Calculations with r2SCAN in VASP are used to identify the pressure that brings the volume per atom of Cu2AgSn (R-3m) to 15.25 Å³, within 0.03 Å³. For this purpose, computations are limited to the values 0, 1.5, 3 and 4.5 GPa.

The starting point is 0 GPa, which gives 15.81 Å³. The result so far is too high. The relation that pressure lowers the volume per atom determines the side on which the search continues, and the calculation at 1.5 GPa yields 15.60 Å³. A straight line fitted to the last two values meets the target at approximately 4.0 GPa. The run at 4.5 GPa, the setting closest to this estimate, returns 15.23 Å³. This value lies within the tolerance, and the search concludes.